Looking for a maximum zone-centre phonon frequency without LO shift of 305.12 cm⁻¹ within 20.00 cm⁻¹ among 11 crystals of space group Imm2, calculating one candidate at a time with SevenNet-0 in SevenNet 0.13.0. Below is the mean nearest-neighbour distance per candidate, as found in earlier calculations.

```
candidate   mean nearest-neighbour distance (Å)
HfWSiGeO8                                  1.87
GaIn2As3                                   2.56
BaHfAl2O6                                  1.99
TaW3Si7Ge                                  2.62
GaIn2N3                                    2.05
Nb2AsP                                     2.57
GaIn2P3                                    2.45
Cd2PbTe2Se                                 2.84
Si3Ge5Sn2                                  2.48
TaMoN2                                     2.22
GaIn2Sb3                                   2.76
```

Earlier results for crystals of space group Imm2 show that those with a larger mean nearest-neighbour distance mostly have a lower maximum zone-centre phonon frequency without LO shift, which helps pick the next candidate.

The first run is TaMoN2, giving 426.25 cm⁻¹.

Since the value exceeds the target, the next candidate is GaIn2P3, whose mean nearest-neighbour distance is larger at 2.45 Å. Its result is 349.43 cm⁻¹.

Drawing a straight line through the two latest points suggests a mean nearest-neighbour distance near 2.58 Å. So next is Nb2AsP (2.57 Å): 309.70 cm⁻¹.

This one fits 305.12 cm⁻¹ within the tolerance, so the search ends here after three runs.